For Al2GaInN4 (P-42m), the question is which pressure yields a volume per atom of 11.84 Å³ within 0.02 Å³. Calculations with MACE-MPA-0+D3(BJ), carried out in MACE 0.3.16, provide the answer. Calculations are available only at the following settings: 0, 2.5, 5 and 7.5 GPa.

A first calculation at 2.5 GPa gives a value of 11.67 Å³.

The current value is too low, and the physics offers a clear guide here: pressure lowers the volume per atom. Following this, the search turns to 0 GPa, where the value is 11.83 Å³. With the result now inside the tolerance, the search ends. It required two runs in all.